This section locates, by MACE-MPA-0 calculations in MACE 0.3.16, the share of Ga replaced by In for which the volume per atom of AlGaO3 (R3c) equals 10.0 Å³ within 0.1 Å³. Calculations are available only at 0, 25, 50, 75 and 100 %.

The first run, at 75 %, gives 10.3 Å³. The result lies above the target. To establish the direction, a second run at 25 % is needed, and it gives 9.6 Å³. From the last two runs, a linear estimate puts the target at about 54 %. The closest available setting is 50 %, which gives 10.0 Å³. This result lies within the tolerance, which ends the search after three runs.